The elastic constant C12 of crystals of four elements: a search for a given value

Calculations with PET-OMat-S in UPET are performed on one candidate at a time to find which of 9 crystals of four elements has an elastic constant C12 of 79 GPa, within 6 GPa.

As a starting point, the volume per atom of each candidate, as determined in earlier calculations, is shown below.

| candidate | structure | volume per atom (Å³) |
|---|---|---|
| MgCd2Te2Se | P3m1 | 33.4 |
| Ca2CoWO6 | Fm-3m | 12.4 |
| V4WCN4 | P3m1 | 9.1 |
| Li12MoTeN8 | P-4m2 | 10.1 |
| Ga3In4AsP6 | R3m | 24.5 |
| TiTaCuRu | P4mm | 15.0 |
| Ta2W3CN4 | P3m1 | 10.7 |
| Mg8Te3SeS4 | P3m1 | 27.4 |
| LiMnBe3Au3 | R3 | 13.4 |

The choice of candidates was guided by earlier results for crystals of four elements, according to which those with a larger volume per atom mostly show a lower elastic constant C12. The first candidate is V4WCN4, for which an elastic constant C12 of 169 GPa is obtained. To lower the result, a crystal with a larger volume per atom is selected: TiTaCuRu (15.0 Å³). Its calculation yields 135 GPa. The last two results, joined by a straight line, indicate a volume per atom of approximately 24.7 Å³. The candidate closest to this, Ga3In4AsP6 (24.5 Å³), gives 38 GPa. No further crystal was identified. From the results obtained so far and the rule used to guide the search, the desired crystal is expected to have a volume per atom between 15.0 Å³ and 24.5 Å³, yet none of the remaining candidates falls in this interval. The closest value was found for Ga3In4AsP6, at 38 GPa.